Search over strain along [111] under uniaxial stress for a target transverse strain of VAg3 (Cu3Au type)

At which strain along [111] under uniaxial stress does the transverse strain of VAg3 (Cu3Au type) come to -0.150 %, within 0.030 %? Runs with PBE in Quantum ESPRESSO were made to find out. Only the settings -1, -0.5, +0.5 and +1 % were available for the runs.

The search began at +1 %, which gave -0.281 %.

With the value so far too low, the search moved to the side indicated by the physics, because a crystal that is stretched in one direction usually shrinks across it. The run at -0.5 % gave 0.148 %.

A linear estimate from the last two runs put the target at about +0.54 %. The run was made at +0.5 %, the nearest available, and gave -0.143 %.

With this the target was reached within the tolerance. The search took three runs in total.